I wanted to find the pressure at which GaInSbP (P3m1) has a maximum zone-centre phonon frequency without LO shift of 341.92 cm⁻¹ (tolerance 2.00 cm⁻¹), so I ran UPET with PET-OMAD-S+D3(BJ) at several settings. Of all the settings, only 0, 1.5, 3 and 6 GPa are open to me for runs.

At 0 GPa, the first result was 336.87 cm⁻¹. The value from my first run was too low, and that run had used the last setting available in that direction. That left one side only, so I tried 3 GPa and got 359.98 cm⁻¹. The target lies between the results at 0 GPa and 3 GPa, so I tried 1.5 GPa, which is between them. It gave 349.12 cm⁻¹. I could not find a setting within the tolerance. The target, 341.92 cm⁻¹, lies between what I got for 0 GPa and for 1.5 GPa, which are next to each other in the list. 0 GPa is closer, with 336.87 cm⁻¹, and linear interpolation suggests the target would be reached near 0.6 GPa.